Runs with PBE in GPAW determine at which strain along [100] under uniaxial stress the mean nearest-neighbour distance of Al2Ru (I4/mmm) comes to 2.6053 Å, within 0.0004 Å. Runs are possible only at the following settings: -1.5, -1, -0.5 and 0 %.

The search starts at 0 %, with a result of 2.6085 Å. The value so far is too high. Since stretching a crystal usually moves its atoms apart, the next run uses −1 %, which gives 2.6025 Å.

The last two runs, joined by a straight line, put the target at about −0.53 %. The run at −0.5 %, nearest available, gives 2.6054 Å. The result is within the tolerance, and the search stops.